This entry searches 11 crystals that contain phosphorus for a minimum direct gap of 0.63 eV within 0.06 eV. Each candidate is calculated in turn with PBE in SIESTA. The geometries were relaxed with PBEsol prior to these calculations. The mean atomic mass is already known for each candidate:

| candidate | structure | mean atomic mass (u) |
|---|---|---|
| Al3Ga2As4P | I-4m2 | 55.11 |
| Al4GaSb4P | R3m | 69.57 |
| BaP2C | R-3m | 52.82 |
| Y2AlGaP4 | Cm | 49.80 |
| AlB2PN2 | I-4m2 | 17.93 |
| AlGa2P3 | P3m1 | 43.23 |
| Al2InAs2P | P3m1 | 58.27 |
| LiCdPO4 | Pnma | 30.62 |
| Al3In2P5 | Imm2 | 46.55 |
| In7AsP6 | Cm | 76.04 |
| Al3In2As4P | Imm2 | 64.12 |

In earlier results for crystals that contain phosphorus, those whose mean atomic mass is higher mostly have a smaller minimum direct gap. The selection follows this rule, restricted to crystals that contain phosphorus. Starting with Al3In2P5, the calculated minimum direct gap is 1.27 eV. This is too high, so a crystal with a higher mean atomic mass is next: Al2InAs2P, with 58.27 u. It gives 1.03 eV. The result exceeds the target. Next is Al3In2As4P, whose mean atomic mass is higher at 64.12 u, and it gives 1.25 eV. Al3In2As4P goes against the expected trend and lands further from the target. The mean atomic mass alone does not decide, and the search goes on. The next candidate, In7AsP6, has a higher mean atomic mass of 76.04 u and gives 0.65 eV. With this result the crystal meets the target of 0.63 eV, after four runs in all.